# Matching a wanted density within crystals that contain palladium

Which of 11 crystals that contain palladium has a density of 8.41 g/cm³, within 0.30 g/cm³? Candidates are calculated one at a time, using PBE in VASP. The mean atomic mass of all candidates is already at hand:

| candidate | structure | mean atomic mass (u) |
|---|---|---|
| LiAgPdO2 | Imm2 | 50.6 |
| Pd3Pt2 | Immm | 141.9 |
| PdPtSi | P6_3/mmc | 109.9 |
| Ni2Pd2Si3Ge | Pm | 60.9 |
| ZnPdW6 | P4/mmm | 159.4 |
| Sr2Pd3PtAs4 | Cm | 98.9 |
| MnFePd5Pt | Pmmm | 104.7 |
| GaInCu2Pd2 | P-6m2 | 87.4 |
| Pd12Sn3Sb | Pmm2 | 109.7 |
| Fe3CoNiPd | P4mm | 65.3 |
| Mn2CoPd | P4/mmm | 68.8 |

The choice is guided by earlier results for crystals that contain palladium. There, a higher mean atomic mass usually means a higher density.

First up: Ni2Pd2Si3Ge, with a calculated density of 7.21 g/cm³. That is too low. The next candidate has a higher mean atomic mass: Mn2CoPd, at 68.8 u. It gives 8.47 g/cm³. This is the crystal sought. The search ends.